Screening iodine vacancies in crystals that contain iodine by defect formation energy

The task is to identify which of 12 iodine vacancies in crystals that contain iodine has a defect formation energy within 0.1 eV of 1.8 eV, calculating the defect formation energy with PBE in VASP 6.6.1 for one candidate at a time.

Values of maximum shift of a host atom from earlier calculations are available for all candidates and are shown in the following table.

```
candidate,crystal structure,defect,max. shift of a host atom (Å)
Hg2AsI,R3m,"I vacancy, cell of 27 atoms",0.5
Li2HgI4,P-42m,"I vacancy, cell of 27 atoms",0.8
Ca3PI3,Pm-3m,"I vacancy, cell of 27 atoms",0.1
CdHgAsI,R3m,"I vacancy, cell of 27 atoms",0.5
CsCu2I3,Cmcm,"I vacancy (4-fold site), cell of 23 atoms",0.5
CsMnI3,P6_3/mmc,"I vacancy, cell of 29 atoms",0.4
CuI,zinc blende,"I vacancy, cell of 31 atoms",2.4
RbI,rock salt,"I vacancy, cell of 31 atoms",0.0
CsI,CsCl type,"I vacancy, cell of 31 atoms",0.0
Sr2H3I,P-3m1,"I vacancy, cell of 23 atoms",0.0
Li4IN,R-3m,"I vacancy, cell of 23 atoms",0.1
Tl3ICl2,P-6m2,"I vacancy, cell of 23 atoms",0.2
```

Earlier results for iodine vacancies in crystals that contain iodine show that those with a larger maximum shift of a host atom mostly have a lower defect formation energy. This guides the choice of candidates. First, the I vacancy in CdHgAsI is calculated. Its defect formation energy is 2.0 eV. The result exceeds the target. Moving to a larger maximum shift of a host atom, we take the I vacancy in Li2HgI4 (0.8 Å), which gives 1.9 eV. This crystal meets the target of 1.8 eV, and the search stops here.